Which strain along [0001] under uniaxial stress gives Sc2AlGaO6 (P-6m2) the wanted volume per atom

At which strain along [0001] under uniaxial stress does the volume per atom of Sc2AlGaO6 (P-6m2) reach 10.984 Å³, within 0.007 Å³? We answer this with SevenNet-l3i5 calculations in SevenNet. The available runs cover -1.6, -0.8, 0, +0.8 and +1.6 % and no other settings.

Starting from 0 %, the calculation returns 10.966 Å³. The value so far is too low. Since stretching a crystal usually gives it more volume, the next run moves to +1.6 %. It gives 11.034 Å³. With the target bracketed by 0 % and +1.6 %, we choose +0.8 % in between and obtain 10.999 Å³. Neither 0 % nor +0.8 % meets the tolerance, although the target of 10.984 Å³ lies between their results and the two settings are neighbours. The closest result is 10.999 Å³, from +0.8 %. Drawing a straight line between both results gives about +0.44 % for the target.

Below, the runs described above are listed in the sequence in which they were made.

\begin{tabular}{lr}
\hline
strain (\%) & volume per atom (Å³) \\
\hline
0 & 10.966 \\
1.6 & 11.034 \\
0.8 & 10.999 \\
\hline
\end{tabular}